Which value of the biaxial strain in the (0001) plane gives MgCd3Cu2O6 (P3m1) the wanted volume per atom

This section finds the biaxial strain in the (0001) plane that gives MgCd3Cu2O6 (P3m1) a volume per atom of 13.56 Å³, within 0.02 Å³. All runs used PBEsol as implemented in SIESTA 5.4.2. Only -0.8, 0, +0.8 and +1.6 % are available as settings for the runs.

The run at 0 % gives 13.51 Å³. It is known that stretching a crystal usually gives it more volume. The result so far was too low, so the next setting was +0.8 %. This gave 13.60 Å³. 0 % and +0.8 % are adjacent settings, and the target of 13.56 Å³ falls between their results. Neither result lies within the tolerance. The search therefore ends without a match. The nearest result is 13.60 Å³, from +0.8 %. By linear interpolation, the target would be reached near +0.44 %.